### Search among crystals of the WC type by minimum optical phonon frequency

Calculations with SevenNet-0 in SevenNet 0.13.0, done for one candidate at a time, are used to find which of 11 crystals of the WC type has a minimum optical phonon frequency of 116.0 cm⁻¹, within 10.0 cm⁻¹.

Known values of mean nearest-neighbour distance, from earlier calculations, are collected in the table below for all candidates.

<table>
<tr><th>candidate</th><th>mean nearest-neighbour distance (Å)</th></tr>
<tr><td>HfSe</td><td>2.736</td></tr>
<tr><td>AgPd</td><td>2.860</td></tr>
<tr><td>HfS</td><td>2.612</td></tr>
<tr><td>AgPt</td><td>2.819</td></tr>
<tr><td>WC</td><td>2.211</td></tr>
<tr><td>HfTe</td><td>2.915</td></tr>
<tr><td>NbP</td><td>2.555</td></tr>
<tr><td>WN</td><td>2.206</td></tr>
<tr><td>AlAg</td><td>2.791</td></tr>
<tr><td>CoRh</td><td>2.574</td></tr>
<tr><td>CuIr</td><td>2.654</td></tr>
</table>

Since earlier results for crystals of the WC type show a lower minimum optical phonon frequency mostly where the mean nearest-neighbour distance is larger, the candidates are chosen with this in mind.

1. The search begins with HfSe, which gives 138.5 cm⁻¹.
2. Since the result is too high, the next candidate has a larger mean nearest-neighbour distance. AgPt, with 2.819 Å, gives 53.3 cm⁻¹.
3. The last two results, joined by a straight line, point to a mean nearest-neighbour distance of about 2.758 Å. Taking AlAg (2.791 Å), the closest remaining, gives 111.9 cm⁻¹.

This is the crystal that was looked for, and the search ends here.